Finding the thickness of a film with (10-10) faces that gives CuI (wurtzite) a set electron affinity

Search over thickness of a film with (10-10) faces for CuI (wurtzite): the electron affinity should come to 3.06 eV within 0.02 eV. Calculations: PBEsol, GPAW. Calculations can be done at 3.6, 7.3, 10.9 and 14.5 Å only.

Run 1 at 14.5 Å yields 3.21 eV.

With the first run at one end of the range and its value too high, there is only one direction left to search. 7.3 Å comes next and yields 3.06 eV. That is near enough to 3.06 eV, so the search ends after two runs.